This search concerns ZnSe (zinc blende). We want its volume per atom to come to 22.724 Å³, within 0.030 Å³, by choosing the pressure. Each setting is calculated with PET-MAD-S 1.6 in UPET. Only a fixed set of settings is available. These are 0, 0.5, 1 and 2 GPa.

The first run is at 0.5 GPa. It gives 22.546 Å³. So far the result is too low. Since pressure lowers the volume per atom, we move to 0 GPa. The result is 22.729 Å³. The value lies within the tolerance. We stop after two runs.